Biaxial strain in the (001) plane as a route to a target band gap in B7PN6 (I-4m2)

Calculations with GFN1-xTB in tblite are used to find at which biaxial strain in the (001) plane the band gap of B7PN6 (I-4m2) comes to 2.689 eV, within 0.040 eV. The structures used here had been relaxed beforehand with PBEsol. Runs could be performed at 0, +0.75, +1.5 and +2.25 % and at no other settings.

To begin with, a run at 0 % gives 2.138 eV. With the first run placed at the extreme end of the range and its result too low, the search could only move in one direction. +1.5 % was therefore tried next, giving 2.612 eV. Continuing in the same direction to +2.25 % gives 2.795 eV, since the last step did not go far enough. The search therefore ends without a match. Its closest result is 2.612 eV, obtained with +1.5 %. The target of 2.689 eV lies between the results for +1.5 % and +2.25 %, and a straight line through them would reach it at roughly +1.82 %.